Candidates are calculated one after another until one has a maximum atomic spin moment of 6.784 μB, within 0.010 μB. The pool holds 15 films that contain gadolinium. The method is PBEsol in the unnamed code. Earlier calculations give the mean nearest-neighbour distance of each candidate. The table lists these values.

| candidate | crystal structure | film | mean nearest-neighbour distance (Å) |
|---|---|---|---|
| GdYGe2(010) | Amm2 | 4.3 Å | 2.726 |
| GdZrPt6(111) | – | 9 Å, Zr at the surface | 2.776 |
| GdGa2InO6(100) | – | 13 Å, Gd at the surface | 1.903 |
| GdScO3(001) | Pnma | 10.9 Å | 2.092 |
| LiGdSe2(11-20) | R-3m | 4.1 Å | 2.553 |
| Gd2SO2(0001) | – | 12 Å, S at the surface | 2.436 |
| GdGaO3(001) | C2/m | 5.8 Å | 1.912 |
| GdS(110) | rock salt | 7.8 Å | 2.712 |
| GdMgGa(10-10) | P-62m | 18.8 Å | 2.873 |
| Gd2SeO2(0001) | – | 12 Å, Se at the surface | 2.456 |
| Gd10Y5Au3Te12(001) | – | 9 Å, Gd at the surface | 2.929 |
| Eu3Gd2O5(110) | – | 9 Å, Gd at the surface | 2.368 |
| GdScPt6(111) | – | 9 Å, Sc at the surface | 2.788 |
| GdNbO4(101) | I4_1/a | 14.2 Å | 1.947 |
| GdCd(110) | CsCl type | 5.3 Å | 3.137 |

Earlier results for films that contain gadolinium show a trend. Those with a larger mean nearest-neighbour distance mostly have a larger maximum atomic spin moment. This guides the choice of candidate.

1. For GdZrPt6(111), the first candidate, the maximum atomic spin moment is 6.899 μB.
2. This is above the target. The next candidate should have a smaller mean nearest-neighbour distance. The choice is Eu3Gd2O5(110) (2.368 Å), which gives 6.778 μB.

With this result the search is complete after two runs. This crystal is the answer.